The aim here is to identify, among 13 crystals of space group C2, a crystal whose minimum direct gap equals 0.939 eV within 0.200 eV. Candidates are calculated one after another with mBJ in VASP 6.6.1. Relaxation of the crystal structures was carried out in advance with r2SCAN. For each candidate, the mean atomic mass is already available and is listed below.

| candidate | mean atomic mass (u) |
|---|---|
| LuYTa2O8 | 62.8 |
| TiSi2O6 | 22.2 |
| Cu5Au3O4 | 81.1 |
| Lu3Y3Ta2O14 | 62.6 |
| AlGaCu2Te2Se2 | 79.6 |
| TiWO5 | 44.5 |
| LaTa2AlS8 | 65.4 |
| TiSn3Se2S6 | 62.9 |
| CaAlInTe2S2 | 71.6 |
| LaTa2AlSe8 | 96.6 |
| HfWO5 | 63.2 |
| AlGaCu2Se2S2 | 55.7 |
| MgAlInTe2S2 | 69.3 |

Earlier results for crystals of space group C2 show that those with a higher mean atomic mass mostly have a smaller minimum direct gap, and this guides the choice of candidates.

For LaTa2AlS8, the first candidate, the calculation yields 1.529 eV. The result lies above the target. A candidate with a higher mean atomic mass is therefore selected, namely CaAlInTe2S2, at 71.6 u, and its calculation yields 3.024 eV. With CaAlInTe2S2, the result moves away from the target, in contrast to what the rule of thumb suggests. Since the mean atomic mass is clearly not decisive by itself, the search is continued. Since the value exceeds the target, the next candidate should have a higher mean atomic mass. The choice falls on LaTa2AlSe8 (96.6 u), which gives 0.963 eV. With this value, the crystal meets the target of 0.939 eV and the search is complete after three runs.